Searching crystals of space group Pmm2 for a target maximum zone-centre phonon frequency without LO shift

Among 12 crystals of space group Pmm2, we seek one with a maximum zone-centre phonon frequency without LO shift of 205.92 cm⁻¹, allowing a deviation of 20.00 cm⁻¹. Each candidate is calculated separately with PBEsol, using the unnamed code. Earlier calculations give the volume per atom of each candidate, and these values are listed in the following table.

| candidate | volume per atom (Å³) |
|---|---|
| Al2CuAg | 14.747 |
| AlGa3Bi3As | 29.301 |
| Mg3Cd3SeS5 | 19.100 |
| SrCaPI | 41.266 |
| Ca2In2O5 | 15.387 |
| Al2GaInN4 | 11.803 |
| BaZr2GeO6 | 14.297 |
| HfTi2TaN4 | 10.138 |
| Nb2CuIr | 15.132 |
| TiWC2 | 10.410 |
| HgPb3Te3S | 31.208 |
| Ta2NbVN4 | 10.129 |

The choice of candidates followed a trend seen in earlier results for crystals of space group Pmm2, where a larger volume per atom mostly comes with a lower maximum zone-centre phonon frequency without LO shift. Calculating AlGa3Bi3As first yields a maximum zone-centre phonon frequency without LO shift of 309.24 cm⁻¹. To bring the value down, the search turns to HgPb3Te3S, which has a larger volume per atom of 31.208 Å³. Its result is 219.62 cm⁻¹. The calculation for HgPb3Te3S gives 219.62 cm⁻¹, which meets the target, so the search ends here after two runs.